**Screening sheets that contain chlorine for a target ionisation energy**

Which of 11 sheets that contain chlorine has an ionisation energy of 8.04 eV, within 0.09 eV? We calculate the ionisation energy for one candidate at a time with PBE in Quantum ESPRESSO. From earlier calculations, the band gap of every candidate is already known:

| candidate | band gap (eV) |
|---|---|
| LiAlCl4 | 4.6 |
| LiInCl4 | 3.4 |
| Zn3SiGe2Cl18 | 2.4 |
| ScTeCl | 2.0 |
| CdSnCl6 | 2.9 |
| HgSnCl4 | 1.9 |
| MnCl2 | 1.8 |
| AgPb4ClO4 | 2.9 |
| ZnHgCl4 | 2.5 |
| LiGaCl4 | 3.3 |
| Ga2NCl | 2.2 |

Among sheets that contain chlorine, a larger band gap mostly goes with a higher ionisation energy, according to earlier results. The search uses this to choose among the candidates.

1. The search begins with ZnHgCl4. Its ionisation energy comes out at 7.47 eV.
2. The result lies below the target. We move to a larger band gap and take CdSnCl6 (2.9 eV), which yields 7.98 eV.

That identifies the crystal in question, which ends the search after two runs.